Among 9 crystals that contain aluminium, one with a density of 5.372 g/cm³ within 0.200 g/cm³ is sought. MACE-MPA-0 calculations in MACE 0.3.16 treat one candidate at a time. Known values of mean atomic mass for all candidates:

```json
[
  {"candidate": "LiAlS2 (R3m)", "mean atomic mass (u)": 25},
  {"candidate": "Al5PtW2 (P4/mmm)", "mean atomic mass (u)": 87},
  {"candidate": "La2Y2Sc3AlO12 (P-4)", "mean atomic mass (u)": 40},
  {"candidate": "Ta3AlRu2 (P4/mmm)", "mean atomic mass (u)": 129},
  {"candidate": "TaAlO4 (P2/c)", "mean atomic mass (u)": 45},
  {"candidate": "AlAg (I4_1/amd)", "mean atomic mass (u)": 67},
  {"candidate": "AlGa2InAs4 (P3m1)", "mean atomic mass (u)": 73},
  {"candidate": "CsAlBr2Cl2 (R3m)", "mean atomic mass (u)": 65},
  {"candidate": "LaScAl2O6 (P4/mmm)", "mean atomic mass (u)": 33}
]
```

Earlier results for crystals that contain aluminium show that those with a higher mean atomic mass mostly have a higher density. This trend guides the choice of candidates, and it applies only to crystals that contain aluminium. AlAg comes first and gives 6.704 g/cm³. Above target, so a lower mean atomic mass is needed. TaAlO4, at 45 u, gives 7.269 g/cm³. TaAlO4 goes against the expected trend and lands further from the target. The mean atomic mass alone does not decide, and the search goes on. The next candidate, LiAlS2, has a lower mean atomic mass of 25 u and gives 2.027 g/cm³. A straight line through the last two results puts the target at a mean atomic mass of about 38 u. La2Y2Sc3AlO12 comes nearest among those left (40 u) and gives 5.397 g/cm³. This crystal is the one sought, and the search ends after four runs.